Search among films that contain zinc for a given ionisation energy

Among 14 films that contain zinc, we look for one with an ionisation energy of 5.6 eV, to within 0.1 eV. Candidates are calculated one after another with HSE06@PBE in GPAW. The crystal structures had been relaxed with LDA beforehand. The following table lists the band gap of each candidate, known from earlier calculations.

```
candidate,crystal structure,film,band gap (eV)
ZnCdSe2(11-20),P3m1,8.1 Å,2.759
Zn2CdHg2Te5(010),Cm,6.6 Å,2.045
Zn2GeS4(101),I-42m,9.3 Å,3.782
ZnSiN2(11-20),R3m,4.5 Å,2.356
MgZn2S3(010),Cm,17.2 Å,3.858
MgZn3O4(11-20),P3m1,6.4 Å,3.619
ZnTe(110),zinc blende,6.4 Å,2.096
MgZnF4(100),Cmmm,6.5 Å,7.082
Zn3SeS2(100),Imm2,5.7 Å,3.322
ZnHg2Te2Se(010),–,"13 Å, Se at the surface",1.129
ZnHg2Te3(010),–,"13 Å, Te at the surface",1.417
LiZnSb(11-20),P6_3mc,4.3 Å,1.387
ZnGeN2(100),Pna2_1,5.4 Å,2.829
ZnSnP2(110),I-42d,7.9 Å,1.285
```

In earlier results for films that contain zinc, the band gap and the ionisation energy mostly rise together: a larger band gap, a higher ionisation energy. This trend guides the search among the candidates. MgZnF4(100) is calculated first and gives 11.1 eV. Since the value exceeds the target, we move to a smaller band gap and take ZnHg2Te3(010), whose band gap is 1.417 eV. The result is 5.2 eV. Fitting a straight line to the last two results gives a band gap of roughly 1.801 eV. Of those left, Zn2CdHg2Te5(010) (2.045 eV) is nearest, and its value is 5.4 eV. The linear estimate from the last two results is a band gap of about 2.673 eV. The closest remaining candidate is ZnCdSe2(11-20), at 2.759 eV, which gives 6.4 eV. From the last two results, a straight line places the target near a band gap of 2.188 eV. Nearest among those left: ZnTe(110) (2.096 eV). Result: 5.6 eV. This crystal meets the target 5.6 eV within the tolerance, so it is the one sought. The search ends after five runs.